## A search among crystals of three elements for a crystal with a given volume per atom

Which of 9 crystals of three elements has a volume per atom of 25.283 Å³, within 0.600 Å³? We calculate the volume per atom one candidate at a time with PET-OMAD-S in UPET 0.3.1. The candidates and their known mean atomic mass are listed below.

| candidate | structure | mean atomic mass (u) |
|---|---|---|
| TiCoCu2 | P4mm | 58.47 |
| La2CdRh2 | P4/mbm | 119.21 |
| TiCu6Mo | Pmm2 | 65.64 |
| LiCd2Pt | Heusler | 106.71 |
| CdPbSe2 | R-3m | 119.39 |
| CsInS2 | R-3m | 77.96 |
| MgZn7O8 | P3m1 | 38.12 |
| Lu2YB6 | R-3m | 55.97 |
| K2AuSb | Cmcm | 99.23 |

Among crystals of three elements, a higher mean atomic mass has mostly gone with a larger volume per atom in earlier results, which helped direct the search.

1. The first candidate is TiCu6Mo, whose volume per atom comes out as 12.417 Å³.
2. With the result too low, the search moves to La2CdRh2, whose mean atomic mass of 119.21 u is higher, and obtains 22.549 Å³.
3. To raise the result, we choose a crystal with a higher mean atomic mass, CdPbSe2 at 119.39 u, which gives 25.184 Å³.

Its value matches the target of 25.283 Å³ within the tolerance, so this crystal is the one the search was looking for.